### Identifying crystals of space group I-4m2 with a target elastic constant C33

Using SevenNet at the SevenNet-l3i5 level, we calculate the elastic constant C33 of 10 crystals of space group I-4m2 one at a time until a value of 149 GPa, within 10 GPa, is found.

The formation energy of each candidate, known from earlier calculations, is listed below.

```
candidate    formation energy (eV/atom)
Zn3Te2S                         -0.5488
AlCuAu2                         -0.2267
ScTaSi2O8                       -2.9352
Si2Ge3C                          0.3679
LaNbSi2O8                       -2.7555
ZrSi2Ge3                         0.1461
Al3Ga2In2P7                     -0.4589
YTaSi2O8                        -2.9386
LaTaSi2O8                       -2.8389
BeCd2Se2S                       -0.6545
```

For crystals of space group I-4m2, earlier data suggest that the elastic constant C33 is mostly lower where the formation energy is higher, which is used to direct the search.

The first candidate, ScTaSi2O8, gives an elastic constant C33 of 473 GPa. As this exceeds the target, a crystal with a higher formation energy is chosen next: AlCuAu2, with -0.2267 eV/atom, which gives 150 GPa. The result agrees with 149 GPa within the tolerance, so this crystal is the one sought.